## Finding the biaxial strain in the (0001) plane that gives TiSnC2 (R-3m) a chosen mean nearest-neighbour distance

Using GPAW with PBEsol, we search for the biaxial strain in the (0001) plane at which TiSnC2 (R-3m) reaches a mean nearest-neighbour distance of 2.2006 Å, within 0.0020 Å. Calculations are available only at the following settings: -3.6, -2.4, -1.2 and 0 %.

We start at 0 % and obtain 2.2370 Å. The value so far is too high. Since stretching a crystal usually moves its atoms apart, the next setting should lie on the side this indicates, so we try -2.4 %. It gives 2.2122 Å. A linear estimate from the last two runs puts the target at about -3.5 %. The nearest setting we can use is -3.6 %, and it gives 2.2008 Å. With this, the target of 2.2006 Å is met within the tolerance, and the search is complete.